## Determination of the strain along [100] under uniaxial stress that sets the volume per atom of Zr2HfPdSi4 (Pm)

The aim is to find the strain along [100] under uniaxial stress at which Zr2HfPdSi4 (Pm) has a volume per atom of 17.04 Å³, within 0.01 Å³. The volume per atom is calculated with MACE-MPA-0 in MACE. The settings at which a run can be performed are 0, +1.2, +2.4 and +3.6 %, and no intermediate values are available.

The search starts at +1.2 %, which gives 17.01 Å³. With the result too low, the search turns to the side indicated by physics: stretching a crystal usually gives it more volume. Accordingly, +2.4 % is run next and returns 17.08 Å³. Final state of the search: no setting within the tolerance. The results for the neighbouring settings +1.2 % and +2.4 % enclose 17.04 Å³. Of the two, +1.2 % comes closest, at 17.01 Å³. The straight-line estimate for reaching the target is about +1.7 %.